Using optB86b-vdW in VASP, we calculated the effective hole mass of one candidate at a time, looking among 16 crystals of two elements for a value of 0.21 mₑ within 0.05 mₑ.

The table below lists the band gap of each candidate, taken from earlier calculations.

```
candidate,structure,band gap (eV)
SrSe,rock salt,2.154
CO2,Cmce,6.493
SiO2,rutile,5.308
GeC,P6_3/mmc,0.995
SiGe,zinc blende,0.587
TlBr,CsCl type,1.819
BaSe3,P4/mbm,0.877
SnO2,rutile,0.810
GeC,R-3m,0.473
WS2,P6_3/mmc,1.000
Si5Sn,Imm2,0.327
TiO2,I4_1/amd,2.042
SiC,P6_3/mmc,1.063
InP,zinc blende,0.461
SnS2,CdI2 type,1.204
ZnTe,zinc blende,1.107
```

Earlier data on crystals of two elements showed a larger band gap mostly paired with a larger effective hole mass. The next candidate was chosen with this in mind.

Starting with CO2, we found an effective hole mass of 2.87 mₑ.

Since the last result was too high, a candidate with a smaller band gap was taken. For Si5Sn (0.327 eV), 0.19 mₑ was obtained.

This crystal met the target within the tolerance, and the search ended after two runs.